**Finding a target work function among films that contain nitrogen**

The task is to find a crystal with a work function of 3.954 eV, within 0.040 eV. There are 12 films that contain nitrogen to choose from. We calculate them one by one with PBEsol in Quantum ESPRESSO. Below is the mean nearest-neighbour distance of each candidate, as found in earlier calculations.

```
candidate       crystal structure                   film  mean nearest-neighbour distance (Å)
Ta2NbCN2(010)                Amm2                 13.7 Å                                2.060
ZrN(110)                rock salt                  4.8 Å                                2.208
ZrRuN2(11-20)                R-3m                  8.2 Å                                2.113
Ta2NbN3(10-10)                  –  9 Å, N at the surface                                2.031
HfTiN(100)                   Cmmm                 10.4 Å                                2.107
WN(10-10)                wurtzite                  5.0 Å                                1.913
TaNbN2(11-20)               P-6m2                  7.4 Å                                2.091
WMo3N2(100)                  Imm2                  4.2 Å                                2.080
TaNb2N3(010)                 Amm2                  5.9 Å                                2.102
Sc3In2N5(100)                C2/m                  4.7 Å                                2.053
Nb2CrCN2(001)                Immm                  4.6 Å                                2.098
TiNbCN(11-20)                P3m1                  5.9 Å                                2.029
```

For films that contain nitrogen, earlier results link mean nearest-neighbour distance and work function. Where the mean nearest-neighbour distance is larger, the work function is mostly smaller. This helps us pick candidates. We start with Nb2CrCN2(001). The result is 3.764 eV. This is too low. So we pick a crystal with a smaller mean nearest-neighbour distance: WMo3N2(100), with 2.080 Å. It gives 3.967 eV. We have found a match. WMo3N2(100) gives 3.967 eV.